Which of 11 crystals of space group Imm2 has a volume per atom of 22.7 Å³, within 0.6 Å³? The volume per atom is calculated with PBEsol in VASP, one candidate at a time. Each candidate's mean atomic mass is known beforehand and given in the table.

```
candidate,mean atomic mass (u)
SrLaBi,145.2
Zr3HfTiN5,57.0
ZnHg4Se3S2,116.9
ZnTl3,169.6
Be2HgTe2Se,92.1
TiFePbBiO6,61.6
ZrSnPb2O6,72.0
TiNiS2,42.7
Li2SiTe3,70.8
La2GaPd2As,105.9
Sc2AlN3,26.5
```

Earlier results for crystals of space group Imm2 show that those with a higher mean atomic mass mostly have a larger volume per atom. This guides the choice of candidates.

The search begins with Zr3HfTiN5. Its volume per atom is calculated as 11.3 Å³. The result falls short of the target, so the search turns to a higher mean atomic mass. With ZnHg4Se3S2, whose mean atomic mass is 116.9 u, the value is 26.1 Å³. The last two results, joined by a straight line, point to a mean atomic mass near 103.1 u. The closest remaining candidate, La2GaPd2As (105.9 u), gives 22.3 Å³. This matches the target of 22.7 Å³ within the tolerance, so the search is complete.